The lattice parameter c of ZnPbTe2 (I4/mcm) as a function of pressure: locating a target value

We want to find the pressure at which ZnPbTe2 (I4/mcm) has a lattice parameter c of 6.8587 Å, to within 0.0070 Å. The calculations are done with PBEsol in GPAW 26.7.0. Keep in mind that calculations are possible at 0, 1, 2, 3 and 4 GPa and at no other settings.

We begin with 0 GPa, which yields 6.9931 Å. Known from physics: pressure usually shortens the lattice parameters. With the current value too high, the search moves to 1 GPa and obtains 6.9550 Å. Right direction, not far enough. A run at 3 GPa gives 6.8864 Å. A straight line through the two latest points gives about 3.8 GPa. We run the nearest available setting, 4 GPa, and get 6.8558 Å. Since this value is within the tolerance, we stop here, after four runs.